Finding the pressure at which Ti6TaVC4 (Cm) reaches a target density

The task is to find the pressure at which Ti6TaVC4 (Cm) has a density of 5.98 g/cm³, to within 0.02 g/cm³. Each run uses PBE in the unnamed plane-wave code. Runs can only be done at 0, 3, 6 and 9 GPa. Nothing in between is available.

At 3 GPa, the first calculation yields 6.10 g/cm³.

The value so far is too high. Since pressure raises the density, the next run moves to 0 GPa, which gives 5.98 g/cm³.

This lies within the tolerance, and the search ends.